The aim of this part was to find the biaxial strain in the (0001) plane at which the in-plane stress of Sb (R-3m) reached 1.6 GPa, within 0.2 GPa. To answer this, calculations were run with PET-OMAD-S in UPET. Calculations could be done only for the settings -2, -1, +1 and +2 %, and no values between or beyond these were available.

I started at -2 %, which gave -1.6 GPa. At this point the value was too low. From physics, more stretching needs more tensile stress. Following this, -1 % was run next and gave -0.9 GPa. A straight line through the last two runs reached the target at about +2.6 %. The nearest available setting was +2 %, which gave 1.6 GPa. As this was close enough to 1.6 GPa, the search was finished.